Tuning the band gap of Bi2SeO2 (I4/mmm) by strain along [001] under uniaxial stress

Using PBE+D3(BJ) in Quantum ESPRESSO, we search for the strain along [001] under uniaxial stress that gives Bi2SeO2 (I4/mmm) a band gap of 0.473 eV, within 0.004 eV. Calculations were possible only at -2.4, -1.6, -0.8 and 0 %.

The first run, at 0 %, gives 0.496 eV.

Our first run used the outermost setting there is, and the value it gave is too high. That leaves just one side to explore, so we move on to −1.6 %, which yields 0.444 eV.

From the last two runs, a linear estimate gives about −0.71 %. We take the nearest available setting, −0.8 %, and obtain 0.472 eV.

Since the result now agrees with the target within the tolerance, no further runs are needed.